# A search of crystals of space group I4/mmm for a specified maximum zone-centre phonon frequency without LO shift

The task was to identify which of 11 crystals of space group I4/mmm has a maximum zone-centre phonon frequency without LO shift of 216 cm⁻¹ within 20 cm⁻¹. The maximum zone-centre phonon frequency without LO shift was computed successively for individual candidates with r2SCAN in the unnamed plane-wave code. The following table gives the known mean atomic mass of each candidate.

| candidate | mean atomic mass (u) |
|---|---|
| TiAl3 | 32 |
| Pd2Pt | 136 |
| LaNi2Ge2 | 80 |
| Ta3NbC4 | 85 |
| LaCu2Si2 | 64 |
| Ta2PtRu | 165 |
| YAg2P2 | 73 |
| NaZn2Ge2 | 60 |
| FePt2 | 149 |
| HfTi2C3 | 52 |
| TaNb2 | 122 |

Earlier results for crystals of space group I4/mmm show that those with a higher mean atomic mass mostly have a lower maximum zone-centre phonon frequency without LO shift. This trend was used to guide the choice among the candidates.

1. We began with LaCu2Si2, for which the maximum zone-centre phonon frequency without LO shift is 367 cm⁻¹.
2. With the value above the target, the search moved to Ta3NbC4, a crystal with a higher mean atomic mass (85 u), which gives 619 cm⁻¹.
3. The value for Ta3NbC4 departs further from the target, against the expected trend, so the mean atomic mass evidently does not determine the outcome alone. Since the result is too high, Ta2PtRu, whose mean atomic mass is higher at 165 u, was calculated next, giving 208 cm⁻¹.

This crystal thus satisfies the target of 216 cm⁻¹ within the tolerance and is the one sought.